Search among films that contain lead for a given electron affinity

Among 9 films that contain lead, we look for one with an electron affinity of 3.25 eV, to within 0.05 eV. Candidates are calculated one after another with HSE06@PBE in GPAW. Before these calculations, the structures were relaxed with r2SCAN. The following table lists the band gap of each candidate, known from earlier calculations.

```
candidate        crystal structure    film  band gap (eV)
Pb4Te3S(100)                  C2/m  21.8 Å          1.158
Pb2SeS(100)                 P4/nmm   4.3 Å          2.235
MgPbTeSe(11-20)                R3m   4.3 Å          2.568
PbSO3(010)                  P2_1/m  10.6 Å          4.147
Pb3TeSe2(001)                 Immm  19.8 Å          0.641
MgPbSeS(11-20)               P-6m2   5.9 Å          1.197
Ca2PbO4(010)                  Pbam  14.6 Å          2.811
Pb4TeSe2S(001)                C2/m  21.3 Å          1.035
PbTe(001)                rock salt  19.3 Å          1.343
```

For films that contain lead, earlier results indicate that the electron affinity is mostly smaller where the band gap is larger. The choice of candidates follows this trend.

The first candidate is Pb4TeSe2S(001). Its electron affinity comes out at 4.31 eV. Since the value exceeds the target, we move to a larger band gap and take Ca2PbO4(010), whose band gap is 2.811 eV. The result is 3.24 eV. The tolerance is met, and the search ends with this crystal.